### Which of the crystals of space group P4/mmm that contain carbon has the required shear modulus?

Which of 9 crystals of space group P4/mmm that contain carbon has a shear modulus of 205 GPa, to within 6 GPa? The shear modulus is calculated with PBEsol in VASP, one candidate at a time.

Earlier calculations have provided the formation energy for every candidate. These are collected in the following table.

```
candidate  formation energy (eV/atom)
Ti4CN3                         −1.713
NbMoC2                         −0.280
TiTa3C4                        −0.768
ZrHfC2                         −0.980
MgAlHC                          0.098
TiSiCN                         −0.448
HfTa3C4                        −0.771
YMg2SbC                        −0.437
MgGaHC                          0.390
```

We are guided by earlier results for crystals of space group P4/mmm that contain carbon: within this group, a higher formation energy mostly goes with a lower shear modulus.

For the first candidate, TiSiCN, we obtain a shear modulus of 148 GPa. To bring the value up, we move to ZrHfC2, whose formation energy of −0.980 eV/atom is lower. Its result is 180 GPa. That is too low, so we turn to a crystal with a lower formation energy: Ti4CN3, whose formation energy is −1.713 eV/atom. It gives 207 GPa. With this result we have found the crystal sought, and the search ends.